# The Fermi velocity of VAlGe2 (R3m) as a function of pressure

For VAlGe2 (R3m), which pressure brings the Fermi velocity to 2.317 ×10⁵ m/s, give or take 0.030 ×10⁵ m/s? We find out by running LDA in VASP. Before these calculations, the crystal structures were relaxed with a different method, PBEsol. Calculations can be done at 0, 5, 10 and 20 GPa and at no other settings.

Our first calculation is at 0 GPa, and it gives 2.249 ×10⁵ m/s.
We started at the edge of the range and landed too low. From here the search can only go one way, so we try 10 GPa. This gives 2.381 ×10⁵ m/s.
Drawing a straight line through the last two results, we expect the target at about 5.2 GPa. At 5 GPa, the nearest setting we can use, the result is 2.316 ×10⁵ m/s.
That meets the target, so we stop after three runs.